The question is which biaxial strain in the (010) plane brings the minimum direct gap of NaLi2F3 (P2/m) to 7.723 eV, within 0.006 eV. It is answered by PBE calculations carried out with GPAW. Before the calculations, the structures were relaxed using PBEsol. Runs are available at -1, -0.5, 0, +0.5 and +1 % and at no intermediate or further settings.

At -0.5 %, the first calculation gives 7.710 eV.
Because the value is too low and one point does not give the direction, the next run is at +0.5 %. The result is 7.595 eV.
Since the last step was in the wrong direction, -1 % on the other side is tried next. The result is 7.742 eV.
The target of 7.723 eV lies between the results for -1 % and -0.5 %, which are neighbouring settings, but neither result is within the tolerance. The closest is -0.5 %, with 7.710 eV. A straight line between the two results reaches the target at about -0.70 %.